At which strain along [001] under uniaxial stress does the uniaxial stress of KF (rock salt) reach -1.585 GPa, within 0.100 GPa? Calculations with PBEsol in VASP 6.6.1 answer this. The available settings are limited to -2, -1, +1 and +2 %.

At +2 %, the first result is 1.157 GPa.

It is known that more stretching needs more tensile stress. The value so far being too high, -1 % was chosen next and gave -0.716 GPa.

A linear estimate points to roughly -2.4 %, so the next run is at the nearest setting, -2 %. It gives -1.535 GPa.

This meets the target of -1.585 GPa within the tolerance, and the search stops after three runs.